The search covers 9 lead-doped crystals that contain phosphorus, with the goal of a substitution energy of 1.047 eV to within 0.060 eV. Candidates are calculated one by one with PBEsol as implemented in VASP. The table below lists the distance to the site's neighbours of each candidate, taken from earlier calculations.

<table>
<tr><th>candidate</th><th>crystal structure</th><th>defect</th><th>mean distance to neighbours (Å)</th></tr>
<tr><td>AlIn3PN3</td><td>P3m1</td><td>Pb-doped, cell of 32 atoms</td><td>2.294</td></tr>
<tr><td>Ga4Sb3P</td><td>P-43m</td><td>Pb-doped, cell of 32 atoms</td><td>2.846</td></tr>
<tr><td>GaIn3P4</td><td>Pmm2</td><td>Pb-doped, +1.5% biaxial strain in the (001) plane, cell of 32 atoms</td><td>2.695</td></tr>
<tr><td>AlP</td><td>zinc blende</td><td>Pb-doped, cell of 32 atoms</td><td>2.655</td></tr>
<tr><td>AlGa2In2P5</td><td>R3m</td><td>Pb-doped, cell of 30 atoms</td><td>2.638</td></tr>
<tr><td>Ga2In5P7</td><td>Imm2</td><td>Pb-doped, cell of 28 atoms</td><td>2.690</td></tr>
<tr><td>GaIn2P3</td><td>P3m1</td><td>Pb-doped, cell of 24 atoms</td><td>2.655</td></tr>
<tr><td>Al4GaSb4P</td><td>R3m</td><td>Pb-doped, cell of 40 atoms</td><td>2.832</td></tr>
<tr><td>CaCuP</td><td>P6_3/mmc</td><td>Pb-doped, cell of 24 atoms</td><td>2.630</td></tr>
</table>

Among lead-doped crystals that contain phosphorus, a larger distance to the site's neighbours has mostly gone with a lower substitution energy in earlier results, and the search makes use of this.

For the first candidate, Pb-doped Ga2In5P7, the calculated substitution energy is 1.477 eV. This is too high, so the next candidate should have a larger distance to the site's neighbours: Pb-doped Al4GaSb4P, with 2.832 Å. It gives 0.917 eV. The result lies below the target, so the search turns to Pb-doped GaIn3P4, whose distance to the site's neighbours of 2.695 Å is smaller. Its calculated value is 1.432 eV. The interval from 2.695 Å to 2.832 Å is where, according to the results and the guiding rule, the distance to the site's neighbours of the wanted crystal should lie. None of the candidates not yet computed falls inside it, and the search therefore ended without a result. Its closest approach was Pb-doped Al4GaSb4P, at 0.917 eV.